Using PBEsol in VASP 6.6.1, we searched for the strain along [110] under uniaxial stress giving a density of 7.02 g/cm³ for Ba2YTaO6 (P4/mmm), to within 0.01 g/cm³. Only the settings -2, -1, 0, +1 and +2 % were accessible to the calculations.

The first run, at 0 %, gave 7.11 g/cm³. The result so far was too high. It is known that stretching a crystal usually lowers its density, so +1 % was chosen next and gave 7.06 g/cm³. A linear estimate from the last two runs put the target near +1.8 %, so we ran at +2 %, the closest setting available. It gave 7.02 g/cm³. The value was within the tolerance, which ended the search.

All runs are collected in the following table in the order they were carried out.

| strain (%) | density (g/cm³) |
|---|---|
| 0 | 7.11 |
| 1 | 7.06 |
| 2 | 7.02 |